For ScS (rock salt), the aim is a mean nearest-neighbour distance of 2.520 Å, within 0.003 Å. The pressure is varied, and each setting is calculated with PBEsol in Quantum ESPRESSO. Runs can be carried out at 0, 2.5, 5 and 7.5 GPa, and at no other setting.

The search begins at 0 GPa, which yields 2.572 Å. So far the value is too high. The relevant fact is that pressure usually brings the atoms closer together. Accordingly, 2.5 GPa is tried next. Its result is 2.554 Å. The last two runs define a straight line that meets the target at roughly 7.2 GPa. The setting 7.5 GPa lies closest to this. It gives 2.522 Å. The target of 2.520 Å is thus met within the tolerance. The search ends after three runs.